## Identifying a crystal with a prescribed band gap among crystals that contain oxygen

The question considered here is which of 13 crystals that contain oxygen reaches a band gap of 2.681 eV to within 0.100 eV. Calculations in GPAW 26.7.0 with PBEsol address it, candidate by candidate. Previous calculations have established the formation energy of each candidate. The table below presents these values.

| candidate | structure | formation energy (eV/atom) |
|---|---|---|
| CuSiH2O4 | Pm | -1.523 |
| Pb3P2O8 | C2 | -1.892 |
| LuScP2O8 | I-4m2 | -2.987 |
| Hf2TiSiO8 | Imm2 | -3.117 |
| Si6GeSnO16 | C2/m | -2.425 |
| HfTiW2O8 | Pm | -2.532 |
| NaLaHf2O6 | P4/mmm | -3.252 |
| SrO2 | Cmcm | -1.939 |
| Na2TaNbO6 | R-3 | -2.624 |
| HfPbBi2O6 | Pmm2 | -1.679 |
| Zn2AgBiO4 | Pmc2_1 | -0.863 |
| MgZnSn2O4 | Cmmm | -1.240 |
| SrCuSeO | Cmcm | -1.279 |

The choice of candidates draws on earlier results for crystals that contain oxygen, which indicate that a higher formation energy mostly goes together with a smaller band gap.

1. For Pb3P2O8, the first crystal considered, the band gap comes out as 3.587 eV.
2. The result is above the target, which points to a crystal with a higher formation energy. For CuSiH2O4, with a formation energy of -1.523 eV/atom, the value obtained is 0.460 eV.
3. A straight line through the last two results places the target at a formation energy of about -1.785 eV/atom. Of the remaining candidates, HfPbBi2O6 comes nearest, with -1.679 eV/atom, and it gives 0.744 eV.

The search ends here without success. On the basis of the results so far and the rule that directed the search, the wanted crystal would have a formation energy between -1.892 eV/atom and -1.679 eV/atom. Among the candidates not yet tried, none lies in this interval. The closest value reached was Pb3P2O8's, 3.587 eV.